This section describes how I searched 11 crystals of space group Im-3m for a volume per atom of 8.87 Å³ (within 0.80 Å³), computing the volume per atom for each candidate in turn with PBE in VASP.

The following table lists the mean atomic mass of each candidate, which was known before the search.

| candidate | mean atomic mass (u) |
|---|---|
| Al4Ag | 43.2 |
| BiTe4 | 143.9 |
| Ni3Si | 51.0 |
| C4N | 12.4 |
| CsRh3 | 110.4 |
| Cu4W | 87.6 |
| Al6N | 25.1 |
| MgO3 | 18.1 |
| Y4Be | 72.9 |
| Cd3Pb4Te | 161.7 |
| CdC4 | 32.1 |

For crystals of space group Im-3m, earlier calculations show that the volume per atom mostly rises with the mean atomic mass: a higher mean atomic mass usually comes with a larger volume per atom. This guided my choice.

1. Starting with BiTe4, I obtain 37.88 Å³.
2. To bring the result down, I turned to C4N, which has a lower mean atomic mass of 12.4 u. Its result is 7.38 Å³.
3. Linearly, the last two results suggest a mean atomic mass of roughly 18.8 u. The nearest remaining candidate, MgO3 (18.1 u), gives 9.11 Å³.

This crystal is therefore the one I was looking for.